**A target mean nearest-neighbour distance among crystals that contain silicon**

Here's a search through 13 crystals that contain silicon for a mean nearest-neighbour distance of 2.66 Å (tolerance 0.03 Å). Each mean nearest-neighbour distance is a MACE-MPA-0 calculation in MACE, done one candidate at a time. Here are the candidates with their known mean atomic mass:

\begin{tabular}{lr}
\hline
candidate & mean atomic mass (u) \\
\hline
CoIrRuSi6 (I4mm) & 57.9 \\
CoPdIr2Si8 (Cmmm) & 64.5 \\
HfSiO4 (P-42\_1m) & 45.1 \\
Hf3Nb3Si2 (R32) & 108.8 \\
SiSn3O8 (Immm) & 42.7 \\
VCoNiSi3 (R3m) & 42.1 \\
MnAlNiSi (F-43m) & 42.2 \\
ZrHfSiGeO8 (Pm) & 41.5 \\
ZrVSiN (R3m) & 46.1 \\
ScAuSi (half-Heusler) & 90.0 \\
CaSi2 (I4\_1/amd) & 32.1 \\
Si2GeSn (R3m) & 61.9 \\
Si5GeN8 (F-43m) & 23.2 \\
\hline
\end{tabular}

The earlier results for crystals that contain silicon point to a trend: a higher mean atomic mass mostly goes along with a larger mean nearest-neighbour distance. That's what guides the choice here. I started with VCoNiSi3, which gives 2.34 Å. Too low. Moving to a higher mean atomic mass, the next candidate is Si2GeSn (61.9 u), which gives 2.46 Å. Drawing a straight line through the previous two points, the target should be near a mean atomic mass of 94.9 u. The nearest remaining candidate is ScAuSi, at 90.0 u, which gives 2.67 Å. This one meets the target of 2.66 Å, so the search ends here after three runs.